# Share of Zn replaced by Mg required for a given density of ZnO (zinc blende)

For ZnO (zinc blende), the share of Zn replaced by Mg is sought at which the density equals 4.603 g/cm³ within 0.200 g/cm³. All runs use PBEsol in SIESTA 5.4.2. Of all possible settings, only 0, 25, 50, 75 and 100 % are covered by calculations.

At 0 %, the starting point, the result is 5.767 g/cm³. Too high a value at the very first setting, which lies at one end of the range, leaves settings on one side only. Of these, 25 % is tried next and gives 4.977 g/cm³.

Moving further in the same direction, to 75 %, gives 3.466 g/cm³. The runs at 25 % and 75 % enclose the target. The next one, at 50 %, returns 4.216 g/cm³. No setting meets the target. Neighbouring settings 25 % and 50 % give results on either side of 4.603 g/cm³, both outside the tolerance. Of the two, 25 % comes closest with 4.977 g/cm³, and a linear interpolation places the target at about 37 %.